Calculations with HSE06@PBE in GPAW 26.7.0 are used to find the biaxial strain in the (001) plane at which K2TaNbO6 (P4mm) attains a band gap of 3.45 eV, to within 0.01 eV. The crystal structures were relaxed beforehand with PBE. Calculations are available only at the settings -1.6, -0.8, 0, +0.8 and +1.6 %.

The search begins at +0.8 %, where the result is 3.42 eV.

To learn which way to move from a value below the target, a second calculation is carried out at 0 %. It gives 3.47 eV.

No available setting meets the target within the tolerance. The target of 3.45 eV lies between the results for the neighbouring settings 0 % and +0.8 %, but neither result is close enough. The nearest is 0 %, with 3.47 eV, and a linear interpolation between the two reaches the target at about +0.32 %.